## Screening of crystals that contain magnesium for a target volume per atom

Among 17 crystals that contain magnesium, a crystal with a volume per atom of 23.31 Å³, within 1.00 Å³, is sought. Candidates are calculated one after the other with PBE in the unnamed plane-wave code. The mean atomic mass of each candidate is already known and is listed below.

| candidate | structure | mean atomic mass (u) |
|---|---|---|
| Ca9Mg2Si5 | P1 | 34.36 |
| Mg7V | Fm-3m | 27.63 |
| Mg2CdS3 | I4/mmm | 42.87 |
| Mg3CdS4 | Pm-3m | 39.20 |
| MgZn3Te4 | P4/mmm | 91.36 |
| MgPtS3 | P-6m2 | 63.11 |
| Mg5ZnS6 | P4/mmm | 31.61 |
| Mg6CuC | Amm2 | 27.67 |
| Mg2Sn | Fm-3m | 55.77 |
| Mg2As | I4/mmm | 41.18 |
| MgH | Cmmm | 12.66 |
| Mg2ZnS3 | P4/mmm | 35.03 |
| Mg5NiTe6 | P-3m1 | 78.82 |
| Mg2ZnS3 | I-4m2 | 35.03 |
| La3MgTe2 | P6/mmm | 116.04 |
| MgI | zinc blende | 75.60 |
| MgCd3O | Pm-3m | 75.51 |

Earlier results for crystals that contain magnesium show that those with a higher mean atomic mass mostly have a larger volume per atom. This trend is used to guide the choice of candidates.

A first calculation was made for Mg6CuC, giving 18.06 Å³.

The value is too low. The search moves to a higher mean atomic mass. For Mg2As, with 41.18 u, the result is 23.09 Å³.

This crystal is therefore taken to be the one sought, and the search is concluded after two runs.